Using PBE in GPAW, we calculate the ionisation energy of 12 films with (110) faces one by one until one reaches 4.85 eV within 0.10 eV. Relaxation of the structures was done earlier, with PBEsol.

For each candidate, the band gap from earlier calculations is listed below.

| candidate | crystal structure | film | band gap (eV) |
|---|---|---|---|
| Hg2TeSe(110) | Pmc2_1 | 7.7 Å | 0.7 |
| NaCl(110) | rock salt | 21.8 Å | 4.4 |
| ZnSnP2(110) | I-42d | 8.0 Å | 0.7 |
| Ga2BiSb(110) | – | 9 Å, Sb at the surface | 0.4 |
| SrCaS2(110) | – | 8 Å, Ca at the surface | 2.3 |
| GaN(110) | zinc blende | 14.6 Å | 1.7 |
| Mg2ZnSnO4(110) | – | 8 Å, Sn at the surface | 1.9 |
| SiC(110) | zinc blende | 10.8 Å, H-capped | 1.8 |
| SrCaPBr(110) | – | 9 Å, Ca at the surface | 0.6 |
| NaC(110) | I4_1/acd | 11.8 Å | 3.2 |
| ZrTiO4(110) | Pmc2_1 | 7.1 Å | 3.4 |
| LiF(110) | rock salt | 4.3 Å | 5.7 |

Earlier results show that for films with (110) faces the band gap and the ionisation energy mostly rise together: a larger band gap, a higher ionisation energy. The choice follows this rule.

SrCaS2(110) comes first and gives 4.64 eV. The value falls short, so we choose a larger band gap. NaC(110), with 3.2 eV, gives 4.92 eV. With the target, 4.85 eV, met, this is the crystal sought. The search ends after two runs.